## Selecting from crystals of space group P-4m2 that contain germanium by minimum direct gap

Which of 8 crystals of space group P-4m2 that contain germanium has a minimum direct gap of 0.39 eV, within 0.03 eV? The search answers this by calculating one candidate at a time with PBE in CP2K 2026.2. For each candidate, the volume per atom is already known from previous calculations. The table collects these values.

```
candidate     volume per atom (Å³)
Cs2Ge2Br3Cl3                 33.44
Hf3GeO8                      11.06
Si7Ge8Sn                     22.95
Si5Ge6Sn                     23.20
SiGe3                        23.00
GeSnO4                       11.35
Ti2Pt2SiGe                   17.54
GeSiC2                       11.35
```

Within crystals of space group P-4m2 that contain germanium, the minimum direct gap is mostly smaller where the volume per atom is larger. This rule from earlier results directs the search. Si5Ge6Sn is calculated first. It gives 0.31 eV. The value is below the target. The next candidate should have a smaller volume per atom. Si7Ge8Sn has 22.95 Å³, and it gives 0.40 eV. The tolerance is met. The search ends after two runs.